### Picking a candidate from crystals of space group R-3m that contain chlorine by density

We are looking among 14 crystals of space group R-3m that contain chlorine for one with a density of 3.43 g/cm³, give or take 0.20 g/cm³. Candidates are calculated one by one with r2SCAN+rVV10 in VASP. The mean atomic mass of each candidate is already known and is listed below.

```
candidate  mean atomic mass (u)
CdCl2                      61.1
K2BrCl                     48.4
YCl                        62.2
LiAgCl2                    46.4
MgCl2                      31.7
ZrCl                       63.3
NaCuCl2                    39.4
NiCl2                      43.2
ScCl                       40.2
SnPbCl4                    78.0
MoCl                       65.7
HfNCl                      76.0
ZrNCl                      46.9
FeCl2                      42.2
```

For crystals of space group R-3m that contain chlorine, earlier results point to a trend: the mean atomic mass and the density mostly rise together. So a higher mean atomic mass suggests a higher density, and we pick accordingly.

1. The first candidate is ZrNCl, and its density comes out at 4.51 g/cm³.
2. Above target, so on to NaCuCl2, where the mean atomic mass is lower (39.4 u). It gives 3.54 g/cm³.

This crystal fits the requirement, which wraps up the search after two runs.